We look for the thickness of a film with (010) faces that brings the mean nearest-neighbour distance of AgAuPt2 (C2/m) to 2.658 Å, allowing a deviation of 0.002 Å. Each run uses EAM in LAMMPS. We are restricted to runs at 4.2, 5.6, 7 and 8.4 Å.

The search begins with a run at 4.2 Å, which gives 2.632 Å. Next comes 5.6 Å, which gives 2.634 Å. It is chosen because the first run, made at the extreme setting, gave a value that was too low, so only settings on the opposite side are left to try. The last step went the right way but not far enough, so the next run is at 7 Å, further on. It gives 2.657 Å. No more runs are needed, since this result is within the tolerance of the target.